Picking out one of the crystals that contain titanium by its Young's modulus

Out of 9 crystals that contain titanium, which one has a Young's modulus of 387.2 GPa, within 10.0 GPa? We calculate Young's modulus one candidate at a time with PET-MAD-S 1.6 in UPET.

Here is the formation energy of each candidate, from earlier calculations:

```
candidate    structure  formation energy (eV/atom)
TiAl4Cu         I4/mmm                        0.02
Ti2VC3            Immm                       -0.90
Hf2Ti2Si3Ge         Pm                       -0.77
Ti4Al5Ag        P4/mmm                       -0.38
Ti2NbVN4          Cmmm                       -1.57
Hf2TiCN2            Pm                       -1.70
Ti3W2Si3      P6_3/mcm                       -0.63
Ti2TaGe6          C222                       -0.33
TiTa2NbAl12       Pmmm                       -0.42
```

Looking at earlier results for crystals that contain titanium, we see that a higher formation energy usually comes with a lower Young's modulus. That tells us where to look. Starting with Ti4Al5Ag, the result is 146.4 GPa. Since the result is below the target, we pick Ti2NbVN4 with its lower formation energy of -1.57 eV/atom. That gives 331.5 GPa. Too low. Next is Hf2TiCN2, whose formation energy is lower at -1.70 eV/atom, and it gives 392.6 GPa. That's within the tolerance of the target, so we have found our crystal.